The question is which of 9 crystals of space group R-3 has a formation energy of -0.44 eV/atom, within 0.07 eV/atom. The formation energy is calculated with PBEsol in VASP, one candidate at a time.

Earlier calculations give the volume per atom of each candidate, as listed in the table below.

| candidate | volume per atom (Å³) |
|---|---|
| Mg3FeS8 | 16.810 |
| LiAlC2O6 | 8.687 |
| InCu3S3 | 17.052 |
| Ti2AlFeO6 | 10.287 |
| Zr3Hf3AlGe | 19.915 |
| ZrTiTa12 | 17.838 |
| NiMo6Se8 | 18.926 |
| W3SnO8 | 11.495 |
| NaSbO3 | 13.164 |

In crystals of space group R-3, as earlier results show, the formation energy mostly rises with the volume per atom, being higher where the volume per atom is larger, and the choice follows this. First, Mg3FeS8 is calculated, giving -0.83 eV/atom. This result is too low, so a crystal with a larger volume per atom is taken next: NiMo6Se8, with a volume per atom of 18.926 Å³. It gives -0.44 eV/atom. This crystal is therefore the one sought, found after two runs.